To find the strain along [1-100] under uniaxial stress that brings the minimum direct gap of Lu4ScAl2GaO12 (R3) to 3.803 eV (within 0.010 eV), I ran a series of PBEsol calculations with VASP. For this one, runs can be done at -1.2, 0, +1.2 and +2.4 % and nowhere in between.

A first calculation at 0 % comes out at 3.974 eV. Too high, but a single run doesn't show the trend. A second run at -1.2 % gives 4.055 eV. A linear estimate from the last two runs says about +2.5 %. So the next run is at +2.4 %, the nearest available, giving 3.797 eV. That is within the tolerance, so the search stops here.